Search over share of Ce replaced by Zr for a given lattice parameter a in CeO2 (fluorite)

For CeO2 (fluorite), the share of Ce replaced by Zr that gives a lattice parameter a of 5.275 Å, within 0.030 Å, is sought here with PBE in VASP 6.6.1. Calculations can be carried out only at the following settings: 0, 25, 75 and 100 %.

The search starts at 75 %, which gives 5.205 Å.

A second run at 25 % is needed, as the value is too low and one point does not show the direction. It gives 5.379 Å.

None of the available settings gives a result within the tolerance. The target of 5.275 Å falls between the results of the neighbouring settings 25 % and 75 %. 75 % is the closer of the two, with 5.205 Å, and a straight line between both results meets the target at about 55 %.